Task: among 14 crystals of space group R3m that contain carbon, find one with a mean nearest-neighbour distance of 2.21 Å, within 0.01 Å. The mean nearest-neighbour distance is calculated one candidate at a time with PBEsol in VASP.

For all candidates, the mean atomic mass is available beforehand:

```
candidate,mean atomic mass (u)
TiCrC,37.3
Si3Ge3Pb2C2,74.1
TaVCN,64.5
TiNbWC2,69.7
NbSi6C7,24.7
NaPCO,20.5
Si5GeC4,26.1
HfTiNb2C4,57.5
CdGeCO,53.3
Si3GeSnC3,39.0
GePb4C5,96.1
Ta3W2Si2C3,100.3
ZrTaSiC,78.1
Nb3VC2N2,47.7
```

In earlier results on crystals of space group R3m that contain carbon, mean atomic masses and mean nearest-neighbour distances mostly rise together: a higher mean atomic mass, a larger mean nearest-neighbour distance. That guides the choice.

1. A first run on Si3GeSnC3 returns a mean nearest-neighbour distance of 1.98 Å.
2. The last result is below the target, so the search moves to a higher mean atomic mass. Si3Ge3Pb2C2, with 74.1 u, gives 2.21 Å.

That matches 2.21 Å within the tolerance, so this is the crystal.